Which of 12 crystals that contain tin has a band gap of 1.4 eV, within 0.1 eV? Candidates are calculated one at a time with vdW-DF-cx in SIESTA 5.4.2.

The following table gives the known mean atomic mass of every candidate.

```
candidate           structure  mean atomic mass (u)
CaSnF6                  Fm-3m                 34.10
Si3Sn                   P-4m2                 50.74
HfSnPb2O6                Pmm2                 80.76
Li2WSnO6                   R3                 41.24
Ag5Sn                     R32                109.68
SnTeS                    P3m1                 92.79
CsSnI3       cubic perovskite                126.46
Zr10AlSnPb6             P-31m                127.84
SnS2                     R-3m                 60.94
Ba2SnO4                I4/mmm                 65.34
Au2SnPbS5                P3m1                 97.79
ZrTiSn2S8                P2/m                 52.75
```

Among crystals that contain tin, a higher mean atomic mass has mostly gone together with a smaller band gap in earlier results, and the choice was made accordingly. The first candidate is Li2WSnO6, with a band gap of 2.5 eV. Because the result is too high, Ba2SnO4 is calculated next, as its mean atomic mass of 65.34 u is higher. It gives 2.4 eV. The result is too high, so a crystal with a higher mean atomic mass is chosen next: HfSnPb2O6, with 80.76 u. It gives 2.1 eV. From the last two results, a linear estimate gives roughly 116.74 u for the mean atomic mass. The candidate left that comes nearest is Ag5Sn (109.68 u). It gives 0.0 eV. A straight line through the last two results puts the target at a mean atomic mass of about 90.40 u. Of the crystals left, SnTeS comes nearest, at 92.79 u, and gives 0.0 eV. Based on the results and the rule used to guide the search, the crystal sought should have a mean atomic mass between 80.76 u and 92.79 u. None of the remaining candidates falls within these limits, so the search was stopped. The nearest value came from HfSnPb2O6 (2.1 eV).